At which strain along [110] under uniaxial stress does the density of Mn3CuAs2 (P4mm) reach 7.367 g/cm³, within 0.007 g/cm³? PET-OMat-S calculations in UPET 0.3.1 answer this. Only 0, +1.2, +2.4 and +3.6 % are available as settings for the runs.

The search begins at 0 %, which gives 7.514 g/cm³. The current result is too high. We use the fact that stretching a crystal usually lowers its density and choose +2.4 % as the next setting. This run gives 7.414 g/cm³. The linear estimate from the last two runs points to about +3.5 %. We run at +3.6 %, the closest available setting, and obtain 7.365 g/cm³. That is close enough to the target 7.367 g/cm³, and the search ends. It takes three runs in total.